The search determines the pressure at which the volume per atom of FeB3N4 (P-6m2) reaches 9.74 Å³ to within 0.02 Å³, using PBE+D3(BJ) calculations in GPAW. The computed data cover only the settings 0, 0.5, 1 and 1.5 GPa.

At 0 GPa the result is 10.16 Å³. With the current value too high, the search moves to 0.5 GPa, because pressure lowers the volume per atom. This setting gives 9.99 Å³. Continuing in the same direction to 1.5 GPa gives 9.74 Å³. The target of 9.74 Å³ is thus met within the tolerance.